**Finding the share of Mg replaced by Cd at which MgTe (R3m) reaches a given lattice parameter c**

This search looked for the share of Mg replaced by Cd that brought the lattice parameter c of MgTe (R3m) to 11.4987 Å, with a tolerance of 0.0060 Å, using PBEsol+D3(BJ) in SIESTA. The set of settings at which runs could be made was restricted to 0, 16.7, 66.7, 83.3 and 100 %.

At 16.7 %, the first run gave 11.3844 Å. The value was below the target. Since one run gave no direction, a second run followed at 66.7 %, giving 11.4552 Å. From the last two runs, a linear estimate placed the target near 97 %. The nearest available setting, 100 %, gave 11.4947 Å. With the result within the tolerance around the target of 11.4987 Å, the search was complete after three runs.